### Screening films with (110) faces for a chosen ionisation energy

Out of 11 films with (110) faces, we wanted the one whose ionisation energy is 5.008 eV, give or take 0.200 eV. Each candidate was calculated in turn with PBEsol, using Quantum ESPRESSO.

Earlier calculations give the band gap for every candidate, listed here:

| candidate | crystal structure | film | band gap (eV) |
|---|---|---|---|
| Mg2ZnCdO4(110) | P4mm | 11.0 Å | 1.05 |
| ZrGeTe4(110) | Cmc2_1 | 7.7 Å | 0.57 |
| Sc3Ga2N5(110) | I4/mmm | 6.6 Å | 0.84 |
| GeSn(110) | zinc blende | 4.3 Å, H-capped | 1.48 |
| SiGeO4(110) | C222_1 | 15.0 Å | 4.22 |
| ScAsO4(110) | I4_1/amd | 4.8 Å | 3.26 |
| SrTe(110) | rock salt | 7.0 Å | 0.96 |
| ZrTiO4(110) | C2/m | 7.3 Å | 3.41 |
| CsCl(110) | rock salt | 7.3 Å | 4.02 |
| AlCuSe2(110) | I-42d | 3.9 Å | 2.45 |
| ZrNF(110) | half-Heusler | 7.3 Å | 3.27 |

For films with (110) faces, earlier results suggest a trend: the band gap and the ionisation energy tend to rise together, so those with a larger band gap mostly have a higher ionisation energy. This guides which one to pick. Starting with CsCl(110), the calculated ionisation energy is 5.367 eV. The result is above the target. I therefore moved to a crystal with a smaller band gap, namely ZrTiO4(110) (3.41 eV), which gives 7.404 eV. The result for ZrTiO4(110) moved away from the target, against the rule of thumb, so the band gap is not all that counts. The search goes on. With the result above the target, the search moved to GeSn(110), whose band gap is smaller at 1.48 eV, and obtained 4.872 eV. That is close enough to 5.008 eV, so the search stops with this crystal.